Calculations with PBE in VASP 6.6.1 were made for one candidate after another, to find among 12 crystals that contain niobium one with a density of 11.2 g/cm³ within 0.3 g/cm³.

The table below gave the known mean atomic mass of each candidate.

| candidate | mean atomic mass (u) |
|---|---|
| Nb2VN3 (Immm) | 46 |
| Hf3NbN4 (Pm-3m) | 86 |
| ZrNbCN (P3m1) | 53 |
| Ta3Nb3Ru2C4 (P-3m1) | 89 |
| Ta2NbSb (Ama2) | 144 |
| TaNbGe (P3m1) | 115 |
| BaSrNbO4 (I4mm) | 55 |
| TaNb3Mo2C3 (P3m1) | 76 |
| KNbO3 (cubic perovskite) | 36 |
| NbW3Si6Ge2 (C2/m) | 80 |
| NbAl3O7 (Cmmm) | 26 |
| TiNb3Co8 (P-4m2) | 67 |

Since earlier results for crystals that contain niobium had mostly paired a higher mean atomic mass with a higher density, this relation was used to pick the next candidate.

The search started with ZrNbCN, for which the result was 7.4 g/cm³. Since the value was below the target, the search moved to a higher mean atomic mass with Ta3Nb3Ru2C4, at 89 u, which gave 11.3 g/cm³. This was the crystal that had been looked for, and the search ended.